**Screening films with (001) faces for a target electron affinity**

This search covers 10 films with (001) faces. It seeks an electron affinity of 3.302 eV (tolerance 0.100 eV) and calculates it with PBE in Quantum ESPRESSO 7.5 for one candidate at a time.

Known band gap of the candidates, from earlier calculations, is listed below.

| candidate | crystal structure | film | band gap (eV) |
|---|---|---|---|
| MgSiO3(001) | C2/m | 11.1 Å | 2.6 |
| LuScO3(001) | C2/m | 17.6 Å | 3.8 |
| SnO2(001) | rutile | 4.9 Å | 0.4 |
| Hf2S3O(001) | P2_1 | 19.7 Å | 1.4 |
| ZrSnO4(001) | I4_1/amd | 3.4 Å | 0.9 |
| SnS2(001) | Fd-3m | 5.3 Å | 1.1 |
| PbS(001) | rock salt | 9.0 Å | 1.0 |
| SrTe2(001) | Pa-3 | 11.9 Å | 1.4 |
| MgTiN2(001) | Pnma | 7.1 Å | 1.6 |
| Si(001) | diamond | 4.1 Å, H-capped | 2.3 |

Earlier results for films with (001) faces show that those with a larger band gap mostly have a smaller electron affinity. This guides the choice here. The search starts with SnS2(001), which gives 4.813 eV. Too high, so next is Si(001), with its larger band gap (2.3 eV). It comes out at 3.365 eV. This crystal is the one looked for, found after two runs.